The aim of this part of the work was to locate the biaxial strain in the (001) plane for which the density of Ni3PtSi2Ge2 (Pm) equals 8.573 g/cm³ within a tolerance of 0.010 g/cm³. The calculations were carried out with SevenNet-0 in SevenNet 0.13.0. Since runs are possible only at 0, +1.5, +3 and +4.5 %, the answer is restricted to these values.

Starting at 0 %, we obtain 8.668 g/cm³. It is known that stretching a crystal usually lowers its density. As the current result was too high, this pointed to +3 % as the next setting, and the run there gave 8.548 g/cm³.

As the target is bracketed by 0 % and +3 %, we next calculated at +1.5 %, which lies between them, and found 8.603 g/cm³. Between the neighbouring settings +1.5 % and +3 % the result passes the target of 8.573 g/cm³, yet neither setting gives a value within the tolerance, so the search concluded without a match. The nearer result belongs to +3 % (8.548 g/cm³), and interpolating linearly suggests the target would be met at about +2.3 %.